The task is to find, among 8 crystals that contain indium, one whose effective hole mass is 0.617 mₑ to within 0.020 mₑ. Each candidate is calculated separately with MS2 in VASP. The geometry of each crystal was taken from a previous relaxation with PBE.

For each candidate the band gap is already known from earlier calculations:

| candidate | structure | band gap (eV) |
|---|---|---|
| In3AsP2 | C222_1 | 0.51 |
| Al7InN8 | P3m1 | 1.48 |
| ScAlIn2N4 | P4mm | 0.58 |
| ScInN2 | P3m1 | 0.84 |
| AlInAsP | Pm | 1.23 |
| In3AsP2 | Imm2 | 0.48 |
| Ga3InN4 | Pm | 0.81 |
| AlGaIn2As2P2 | P1 | 0.79 |

Earlier results for crystals that contain indium show that those with a larger band gap mostly have a larger effective hole mass. This guides the choice. Our first choice is In3AsP2 (C222_1), and its effective hole mass is 0.099 mₑ. Since the value is too low, we choose ScInN2, whose band gap is larger, at 0.84 eV. Its result is 0.629 mₑ. Since this result lies within the tolerance, this crystal is the one sought.